Which of 14 crystals of 5 elements has a minimum direct gap of 2.49 eV, within 0.20 eV? The minimum direct gap is calculated with r2SCAN in GPAW 26.7.0, one candidate at a time. Table: volume per atom for each candidate, taken from earlier calculations.

```
candidate	volume per atom (Å³)
CsCdCO3F (P-6m2)	15.6
TiGeSn2Se4S4 (C2)	28.5
Ba2SrSi6N2O12 (P3)	13.6
CsRbPdIBr5 (Imm2)	34.9
RbSrCO3F (P-6m2)	16.5
KSrGeO3F (P-6m2)	19.1
ZnCdHg3Te4Se (Cm)	32.6
KPH2SO3 (Cm)	14.3
KCdCClO3 (P-6m2)	16.3
CsKHfH6O6 (R3)	11.8
CsKPbH6O6 (R3)	12.1
NaZnCO3F (P-6m2)	11.1
Mg3ZnTeSe2S (Amm2)	26.1
CdCu2SiSeS3 (Cm)	19.9
```

Earlier results hold a useful trend for crystals of 5 elements. Their minimum direct gaps mostly fall as their volumes per atom rise, so a larger volume per atom points to a smaller minimum direct gap, and this guides the choice.

We start with CsRbPdIBr5 and obtain 0.54 eV. This is too low, so the next candidate has a smaller volume per atom: Mg3ZnTeSe2S, at 26.1 Å³. It gives 1.44 eV. The linear estimate from the last two results places the target near a volume per atom of 15.8 Å³. The closest candidate left is CsCdCO3F (15.6 Å³), which yields 2.14 eV. The value falls short of the target. A crystal with a smaller volume per atom is next, Ba2SrSi6N2O12 with 13.6 Å³, and it gives 5.60 eV. Above the target: the next choice is KPH2SO3, with a larger volume per atom of 14.3 Å³, giving 5.35 eV. The search ends without a match. From the results so far and the rule that guided the search, the wanted crystal should have a volume per atom between 14.3 Å³ and 15.6 Å³. None of the untried candidates falls in that range. The closest result is that of CsCdCO3F, with 2.14 eV.